Here the question is which of 11 crystals of space group I4/m reaches a minimum direct gap of 7.66 eV, give or take 0.20 eV. The minimum direct gap is computed for one candidate at a time, with r2SCAN in GPAW 26.7.0. The formation energy of each candidate is known from earlier calculations and is listed in the table below.

\begin{tabular}{lr}
\hline
candidate & formation energy (eV/atom) \\
\hline
CsScTl2F6 & -3.047 \\
B2Te5 & 0.159 \\
Sr2HfPbO6 & -2.775 \\
CsNa2ScF6 & -3.322 \\
Sr2ZrSnO6 & -3.056 \\
YIn4N5 & -0.340 \\
YAl4N5 & -1.291 \\
YSc4N5 & -2.106 \\
Sr2ZrTiO6 & -3.508 \\
Rb2KScF6 & -3.565 \\
ZrSnPb2O6 & -2.157 \\
\hline
\end{tabular}

For crystals of space group I4/m, earlier results suggest that the minimum direct gap is mostly smaller where the formation energy is higher. We use this as a guide.

B2Te5 is the first candidate. Its result is 1.25 eV. The result lies below the target, so we pick Rb2KScF6, whose formation energy of -3.565 eV/atom is lower. Its result is 7.61 eV. This crystal meets the target within the tolerance, and no further candidates need to be checked.